**Identification of a crystal with a given formation energy among crystals that contain strontium**

It was to be determined which of 15 crystals that contain strontium has a formation energy of −1.343 eV/atom within 0.100 eV/atom. Candidates were calculated one after the other using VASP 6.6.1 at the PBE level. For all candidates, the mean atomic mass was known beforehand. The values are given below.

| candidate | structure | mean atomic mass (u) |
|---|---|---|
| SrLaNbZnO6 | F-43m | 48.1 |
| SrFeRuPbO6 | F-43m | 54.8 |
| Sr3In | Fm-3m | 94.4 |
| BaSr2HfTi2O9 | P-3m1 | 48.7 |
| Sr2SBr2 | Ibam | 73.4 |
| SrCaMoO4 | I4mm | 41.1 |
| BaSrZr2O6 | I4mm | 50.3 |
| SrLaInO4 | I4mm | 57.9 |
| Sr2ZrNbO6 | I4/m | 45.5 |
| Sr2FeP3 | P2_1/c | 54.0 |
| Sr2TiNbO6 | Fm-3m | 41.2 |
| SrPbBi4O8 | Amm2 | 89.9 |
| SrLaCu10 | P6/mmm | 71.8 |
| Sr2HfO4 | Pbam | 59.7 |
| Sr3Hf3Al16 | C2/m | 55.9 |

In earlier results for crystals that contain strontium, candidates with a higher mean atomic mass mostly showed a higher formation energy as well. The search is directed accordingly.

A first calculation for SrLaInO4 gave −2.497 eV/atom.

Since the last result was too low, a candidate with a higher mean atomic mass was taken. For Sr2SBr2 (73.4 u), −2.080 eV/atom was obtained.

A result below the target was obtained, so SrPbBi4O8 was selected, having a higher mean atomic mass of 89.9 u. The calculation gave −1.366 eV/atom.

The target of −1.343 eV/atom is thus met within the tolerance, and the search is concluded after three runs.